### Screening crystals of space group P3m1 that contain phosphorus for a set elastic constant C11

Among 13 crystals of space group P3m1 that contain phosphorus, we search for one with an elastic constant C11 of 109.7 GPa, within 2.0 GPa, calculating each candidate in turn with r2SCAN in GPAW 26.7.0. Earlier work has calculated the volume per atom for all candidates. The table lists them.

```
candidate   volume per atom (Å³)
In2AsP                      27.0
Ga3InAsP3                   22.4
Al3In3As5P                  25.1
In3SbP2                     28.6
Ga2BP3                      17.6
Ga3As2P                     22.1
AlGa2SbP2                   23.2
Ga3SbP2                     23.1
Al3SbP2                     23.3
AlGaInP3                    22.2
Al3Ga3As5P                  22.5
AlInAsP                     24.3
AlInP2                      23.0
```

The search draws on a trend in earlier results for crystals of space group P3m1 that contain phosphorus. Those with a larger volume per atom mostly show a lower elastic constant C11.

1. For Ga3SbP2, the first candidate, the calculation returns 140.8 GPa.
2. Since the value lies above the target, we choose In2AsP for its larger volume per atom, 27.0 Å³. Its result is 109.0 GPa.

With 109.0 GPa, In2AsP hits the target of 109.7 GPa. The search takes two runs.